# Density among crystals that contain hafnium

Target: density of 7.0 g/cm³, tolerance 0.2 g/cm³, among 14 crystals that contain hafnium. Density is computed per candidate, using r2SCAN in VASP. Available beforehand: mean atomic mass for every candidate.

```
candidate           mean atomic mass (u)
HfO2 (Pnma)                           70
Hf5NbC3 (P31m)                       113
HfSe (NiAs type)                     129
HfSn3Se4S4 (R-3m)                     82
NaLaHf2O6 (Fm-3m)                     61
ZrHfSiGeO8 (I-4)                      42
Zr3HfC2N2 (Pmm2)                      63
BaCaZrHfO6 (F-43m)                    54
HfNb2CN2 (Immm)                       67
ZrHf5N2 (C2)                         126
HfPdTe2S2 (P2/m)                     101
HfTi2WSi4 (Pm)                        71
HfTiTaN3 (P-3m1)                      75
HfAl2O5 (Cmcm)                        39
```

Guide for the selection: in earlier results for crystals that contain hafnium, mean atomic masses and densities mostly rise together. First candidate: Zr3HfC2N2. Density: 8.4 g/cm³. Result too high. Next candidate ZrHfSiGeO8, mean atomic mass 42 u, lower than before. Result 6.9 g/cm³. That matches the target of 7.0 g/cm³, so this crystal is the answer. Search closed after two runs.